We want to find the biaxial strain in the (001) plane at which SrCaAsI (Pmm2) has a volume per atom of 43.575 Å³, to within 0.010 Å³. The calculations use PET-OMat-S+D3(BJ) in UPET. Calculations can be done at -0.5, 0, +0.5 and +1 % and at no other settings.

A first run at 0 % comes out at 43.432 Å³. So far the result is too low. We know that stretching a crystal usually gives it more volume. That points us to +0.5 %, and this run gives 43.509 Å³. Drawing a straight line through the last two results, we expect the target at about +0.93 %. At +1 %, the nearest setting we can use, the result is 43.568 Å³. That meets the target, so we stop after three runs.

The following table gathers the runs discussed above and keeps the order in which they were run.

<table>
<tr><th>strain (%)</th><th>volume per atom (Å³)</th></tr>
<tr><td>0</td><td>43.432</td></tr>
<tr><td>0.5</td><td>43.509</td></tr>
<tr><td>1</td><td>43.568</td></tr>
</table>